### CoPd (Pmma): biaxial strain in the (001) plane required for a specified strain normal to the plane

Calculations with PBEsol in VASP are used to find the biaxial strain in the (001) plane at which CoPd (Pmma) has a strain normal to the plane of -1.501 %, within 0.300 %. Calculations can be performed at -3, -1.5, +1.5 and +3 % only.

Starting at -1.5 %, the run returns 1.441 %.

+1.5 % is chosen next because the value is too high and a crystal that is stretched in a plane usually gets thinner across it. The calculation returns -1.323 %. This is within the tolerance of the target, and the search ends after two runs.